## Which strain along [001] under uniaxial stress gives HfSi3Ge2N8 (Cm) the wanted minimum direct gap

The aim is to find the strain along [001] under uniaxial stress at which HfSi3Ge2N8 (Cm) has a minimum direct gap of 1.487 eV, to within 0.007 eV. Calculations use PBEsol in Quantum ESPRESSO. Runs are possible only at 0, +0.8, +1.6 and +2.4 %, so the answer is limited to these settings.

A first run at 0 % yields 1.532 eV. Run one was made at the edge of the available settings. Its value was too high, which leaves settings on one side only. Setting +0.8 % comes next and gives 1.492 eV. With this, the target is met and the search is complete.